Crystals of space group P3m1: picking a crystal by its density of states near the Fermi level

Among 10 crystals of space group P3m1, you look for a density of states near the Fermi level of 0.22 states/eV per atom, with a tolerance of 0.03 states/eV per atom. The calculations run one by one in VASP 6.6.1 with LDA+SOC. All calculations use geometries relaxed beforehand with r2SCAN.

For each candidate you already know the mean atomic mass, as listed here.

```
candidate  mean atomic mass (u)
TaNb4CN4                  62.06
Nb4MoCN4                  53.56
HfCuN2                    67.51
TaMo2SiC4                 56.12
TiMo2SiC4                 39.49
HfMnN2                    65.36
VMo2SiC4                  39.87
HfMo2SiC4                 55.81
Ti3Cu5Mo2                 65.32
Ti3Ta2Cu5                 82.32
```

Past results for crystals of space group P3m1 guide the search. In these crystals a higher mean atomic mass mostly means a higher density of states near the Fermi level. Ti3Ta2Cu5 comes first, with a density of states near the Fermi level of 1.00 states/eV per atom. To bring the value down, you take Nb4MoCN4, with a lower mean atomic mass (53.56 u), and obtain 0.24 states/eV per atom. That matches the target of 0.22 states/eV per atom, and the search ends after two runs.